I look for the biaxial strain in the (100) plane that gives LiAgBrCl (P4/mmm) a band gap of 0.967 eV, within 0.008 eV. Method: PBEsol, run in FLEUR. I relaxed all crystal structures with PBE before these calculations. The available settings are -2.4, -1.2, 0, +1.2 and +2.4 %, and nothing in between.

I begin with 0 % and get 0.909 eV. Too low, direction unknown. I try +2.4 % and get 0.991 eV. Drawing a straight line through the last two results, I expect the target at about +1.7 %. At +1.2 %, the nearest setting, the result is 0.950 eV. The search ends without a match. +1.2 % and +2.4 % are neighbouring settings whose results bracket 0.967 eV, yet both miss the tolerance. I keep +1.2 % as the closest, at 0.950 eV. Interpolating linearly, 0.967 eV would be reached at about +1.7 %.